Tuning the shortest interatomic distance of CsSnBr3 (cubic perovskite) by pressure

Find the pressure at which CsSnBr3 (cubic perovskite) has a shortest interatomic distance of 2.599 Å, within 0.030 Å. The runs use r2SCAN in the unnamed code. Runs are possible only at -2, -1, 0, 0.3, 0.7, 0.9, 1.5, 2.1, 3, 4.5, 5, 7.5, 9, 10, 15, 22.5 and 30 GPa.

Run 1, at 2.1 GPa, gives 2.837 Å. So far the result is too high, and pressure usually brings the atoms closer together. This points to 15 GPa, which gives 2.614 Å. Close enough to 2.599 Å, within the tolerance. Done.